### Matching a target density within crystals of three elements

I look for a density of 3.81 g/cm³, within 0.10 g/cm³, among 14 crystals of three elements. Each candidate is calculated separately with PBE in VASP.

Known mean atomic mass for all candidates:

```json
[
  {"candidate": "Y2AlN3", "structure": "P2/c", "mean atomic mass (u)": 41.14},
  {"candidate": "AlIn3As4", "structure": "P-4m2", "mean atomic mass (u)": 83.89},
  {"candidate": "Al3InAs4", "structure": "Cm", "mean atomic mass (u)": 61.93},
  {"candidate": "ErSc2Sb3", "structure": "Amm2", "mean atomic mass (u)": 103.74},
  {"candidate": "Al5GaAs6", "structure": "C2", "mean atomic mass (u)": 54.51},
  {"candidate": "BaHf3O2", "structure": "P6mm", "mean atomic mass (u)": 117.47},
  {"candidate": "RbGeN", "structure": "C2/m", "mean atomic mass (u)": 57.37},
  {"candidate": "ZrInS3", "structure": "cubic perovskite", "mean atomic mass (u)": 60.44},
  {"candidate": "Li4TmGe", "structure": "P-6m2", "mean atomic mass (u)": 44.89},
  {"candidate": "NbSnSe4", "structure": "Cmmm", "mean atomic mass (u)": 87.92},
  {"candidate": "ZnBeSe", "structure": "P1", "mean atomic mass (u)": 51.12},
  {"candidate": "Al2BAs2", "structure": "P-3m1", "mean atomic mass (u)": 42.92},
  {"candidate": "GeSnP6", "structure": "R3m", "mean atomic mass (u)": 47.15},
  {"candidate": "ZnBe4Te", "structure": "P-6m2", "mean atomic mass (u)": 38.17}
]
```

My choice follows earlier results for crystals of three elements, in which the density is mostly higher where the mean atomic mass is higher.

1. I start with AlIn3As4. Its density comes out at 4.97 g/cm³.
2. The result is above the target, so the next pick has a lower mean atomic mass. That is Al3InAs4, with 61.93 u, and it gives 4.12 g/cm³.
3. The last two results, joined by a straight line, point to a mean atomic mass of about 53.92 u. I pick Al5GaAs6, at 54.51 u, and get 3.84 g/cm³.

This crystal meets the target. Done after three runs.